Which of these 9 crystals that contain lithium has a band gap of 2.65 eV, within 0.20 eV? I calculated the band gap with HSE06 in PySCF 2.15.1, one candidate at a time. Before these calculations, the structures had been relaxed with PBEsol.

I had the mean atomic mass for every candidate beforehand. Here it is:

| candidate | structure | mean atomic mass (u) |
|---|---|---|
| Li2GaInTe4 | I-4 | 89 |
| LiI | CsCl type | 67 |
| LiVCu2S4 | P-42m | 39 |
| LiCuBrCl | Pm | 46 |
| Li2BrCl | Pmc2_1 | 32 |
| Li2HI | P4/mmm | 35 |
| LiI | NiAs type | 67 |
| Li4HI3 | Pm-3m | 51 |
| LiCl | wurtzite | 21 |

For crystals that contain lithium, earlier results point to a pattern: a higher mean atomic mass usually comes with a smaller band gap. That is what I went by here. The first candidate is LiCl, and its band gap comes out as 7.19 eV. Above the target, so I went to a higher mean atomic mass. LiI (CsCl type) (67 u) gives 2.56 eV. This crystal fits the target within the tolerance, and I stopped the search after two runs.